Screening crystals of two elements for a target minimum optical phonon frequency

Using PET-OMat-S in UPET 0.3.1, candidates from 13 crystals of two elements are calculated one after another to find a minimum optical phonon frequency of 61 cm⁻¹, within 10 cm⁻¹. Earlier calculations give the bulk modulus of each candidate, as listed below.

```
candidate,bulk modulus (GPa)
Li3Mg5 (P3m1),25.37
Hf3P4 (I-43d),131.43
AlPb2 (I4/mmm),32.48
TaPd3 (Cu3Au type),198.20
CrFe2 (Fmmm),153.39
WB4 (Immm),267.25
Al2O3 (R-3c),231.82
Hf4Zn3 (P6/mmm),102.02
Hf2Pd (I4/mmm),130.42
CrW7 (C2/m),282.79
Sr4Sn3 (I-43d),30.84
TiMo6 (C2/m),226.66
Cd4Pt3 (C2/m),77.36
```

Among crystals of two elements, a higher bulk modulus has mostly gone with a higher minimum optical phonon frequency in earlier results. The choice of candidates follows this trend.

The search opens with Al2O3, which gives 291 cm⁻¹.

With the result too high, Li3Mg5 is chosen for its lower bulk modulus of 25.37 GPa. It yields 47 cm⁻¹.

Drawing a straight line through the two latest results gives a bulk modulus of about 37.22 GPa. Among the remaining crystals, AlPb2 (32.48 GPa) is nearest, with a result of 38 cm⁻¹.

The result for AlPb2 moved away from the target, against the rule of thumb, so the bulk modulus is not all that counts. The search continues. Since the result is below the target, the next candidate has a higher bulk modulus. The choice is Cd4Pt3 (77.36 GPa), which gives 43 cm⁻¹.

A straight line through the last two results puts the target at a bulk modulus of about 238.93 GPa. Of those left, TiMo6 comes nearest (226.66 GPa), and it gives 115 cm⁻¹.

From a linear estimate through the last two results, the target lies near a bulk modulus of 114.68 GPa. The closest remaining candidate is Hf4Zn3, at 102.02 GPa, which gives 62 cm⁻¹.

This crystal is the one the search was looking for, found after six runs.